**Finding the biaxial strain in the (0001) plane that gives In3BiO6 (R3) a chosen density**

This section looks for the biaxial strain in the (0001) plane at which the density of In3BiO6 (R3) comes to 7.92 g/cm³ (to within 0.01 g/cm³). The calculations use LDA in SIESTA 5.4.2. The choice of settings is limited to -1, 0, +1 and +2 %, and no further values can be calculated.

Starting at 0 %, we obtain 8.04 g/cm³. So far the result is too high. Given that stretching a crystal usually lowers its density, the setting on the side indicated is +2 %, and it yields 7.92 g/cm³. The value lies inside the tolerance, so the search finishes with two runs.